# Volume per atom of Cd4HgS5 (Imm2) as a function of biaxial strain in the (001) plane

At which biaxial strain in the (001) plane does the volume per atom of Cd4HgS5 (Imm2) reach 24.76 Å³, within 0.01 Å³? Calculations with LDA in CP2K 2026.2 answer this. Runs are available only at 0, +1, +2 and +3 %.

Starting at 0 % gives a value of 24.47 Å³. It is known that stretching a crystal usually gives it more volume. The value so far being too low, +2 % was chosen next and gave 24.69 Å³. A linear estimate points to roughly +2.6 %, so the next run is at the nearest setting, +3 %. It gives 24.76 Å³. The target of 24.76 Å³ is met within the tolerance, and the search is complete.